Aim: find the strain along [0001] under uniaxial stress at which Al2O3 (R-3c) has a lattice thermal conductivity at 300 K of 27.68 W/(m K), within 0.20 W/(m K). Method: PET-OMat-S, run in UPET. No setting other than -3, -2, -1 and 0 % can be run.

The search begins at −1 %, which gives 29.34 W/(m K).

That is too high, and one run does not show which way to go. A second run at 0 % gives 27.64 W/(m K).

That is within the tolerance, so the search ends here.

Interpolated between runs, the value would be exactly 27.68 W/(m K) at about −0.02 %.